# Screening of crystals of three elements for a set volume per atom

This search looks among 11 crystals of three elements for a volume per atom of 15.63 Å³, within 0.40 Å³, calculating one candidate at a time with PBE in CP2K.

The table lists the mean atomic mass of each candidate, which is already known.

```
candidate         structure  mean atomic mass (u)
NiAuSb2               P-3m1                   125
CoPdSi4              P4/mmm                    46
Ba2HfO4              I4/mmm                    74
ZrSbS2                 Pmm2                    69
BaZrO3     cubic perovskite                    55
FeSeS                  P2/m                    56
TiV3O6                  R3m                    30
HfGa5Co              P4/mmm                    84
YAl2N3                   Cm                    31
ZnIn2Te4                I-4                   115
Ga4GeO8                C2/m                    37
```

Among crystals of three elements, a higher mean atomic mass has mostly gone with a larger volume per atom in earlier results. The search uses this as a guide. First, Ba2HfO4 is calculated, giving 17.15 Å³. Since the result is too high, ZrSbS2 is chosen for its lower mean atomic mass (69 u). It gives 23.38 Å³. ZrSbS2 moved the result away from the target. Mean atomic mass is evidently not the only factor, and the search continues. YAl2N3 follows, as its mean atomic mass of 31 u is lower and the last result was too high. The result is 13.05 Å³. Drawing a straight line through the last two results points to a mean atomic mass of about 40 u. Ga4GeO8, with 37 u, is nearest among those left and gives 11.48 Å³. With Ga4GeO8, the result moved away from the target, against expectation from mean atomic mass. Other factors play a part, and the search goes on. Since the result is too low, FeSeS is chosen for its higher mean atomic mass (56 u). It gives 15.45 Å³. This matches the target of 15.63 Å³ within the tolerance, and after five runs the crystal sought has been found.